Search among films that contain manganese for a target net spin moment per atom

This entry searches 13 films that contain manganese for a net spin moment per atom of 0.29 μB within 0.05 μB. Each candidate is calculated in turn with PBEsol in the unnamed code. The table lists the density of states near the Fermi level of every candidate, taken from earlier calculations.

```
candidate           crystal structure                     film  DOS within 0.2 eV of the Fermi level (states/eV per atom)
MnPt3(111)                 Cu3Au type                    6.7 Å                                                       1.12
MnCo2Si(110)                  Heusler                    5.9 Å                                                       0.84
VMnO4(100)                       Cmmm                    6.3 Å                                                       0.42
MnAl(101)                      P4/mmm                   12.8 Å                                                       0.69
MnAlGaCo(110)                       –   8 Å, Ga at the surface                                                       0.81
Mn2TeSe(11-20)                    R3m                    8.5 Å                                                       0.49
MnFeNiPt(11-20)                   R3m                    6.7 Å                                                       1.11
Mn2Fe3Co4Ni6(100)                   –  11 Å, Mn at the surface                                                       1.04
MnGaCo2(110)                  Heusler                    6.0 Å                                                       0.96
KMnCoAs2(100)                   I-4m2                    3.8 Å                                                       0.50
MnP(100)                            –   10 Å, P at the surface                                                       0.81
MnCoP(010)                       Pnma                    6.8 Å                                                       0.67
Ba2TiMnSe5S(10-10)                  –   12 Å, S at the surface                                                       0.27
```

Among films that contain manganese, a higher density of states near the Fermi level has mostly gone with a larger net spin moment per atom in earlier results. The choice of the next candidate relies on this, within films that contain manganese only.

A first calculation for MnAlGaCo(110) yields 0.75 μB. This is too high, so a crystal with a lower density of states near the Fermi level is next: KMnCoAs2(100), with 0.50 states/eV per atom. It gives 0.91 μB. Contrary to the rule of thumb, KMnCoAs2(100) moves the result away from the target, which shows that the density of states near the Fermi level is not the only factor. The search continues. The next candidate, Ba2TiMnSe5S(10-10), has a lower density of states near the Fermi level of 0.27 states/eV per atom and gives 0.28 μB. This crystal is the one sought, and the search ends after three runs.